## Finding the biaxial strain in the (0001) plane that gives Si3Ge (R3m) the wanted maximum zone-centre phonon frequency without LO shift

Let's find which biaxial strain in the (0001) plane brings the maximum zone-centre phonon frequency without LO shift of Si3Ge (R3m) to 439.31 cm⁻¹, within 1.00 cm⁻¹. The calculations use SevenNet-l3i5 in SevenNet. The set of possible runs is limited to -1.5, -0.75, 0, +0.75 and +1.5 %.

So first we try +1.5 %. That gives 427.75 cm⁻¹. So the opening run was at the edge of the range, and it gave too low a value. There is no room to go further out, which means every remaining candidate is on one side. We take +0.75 % next and get 433.11 cm⁻¹. A linear estimate from the last two points puts the target near −0.12 %. So we go to 0 %, the closest available setting, and get 438.62 cm⁻¹. This is close enough to the target of 439.31 cm⁻¹, and we can stop.

Here are all the runs described above, in the order they were made.

```
strain (%)  max. phonon at Γ, no LO shift (cm⁻¹)
1.5                                       427.75
0.75                                      433.11
0                                         438.62
```